Calculations with PBEsol in Quantum ESPRESSO 7.5 are used to find the pressure at which AlCoCu (Imma) has a lattice parameter c of 6.7060 Å, within 0.0090 Å. Calculations can be performed at 0, 4, 8 and 12 GPa only.

A first calculation at 12 GPa gives 6.6047 Å.
4 GPa is chosen next because the value is too low and pressure usually shortens the lattice parameters. The calculation returns 6.7122 Å.
The target of 6.7060 Å is met within the tolerance after two runs.
An interpolation between the runs puts the exact target of 6.7060 Å near 4.46 GPa.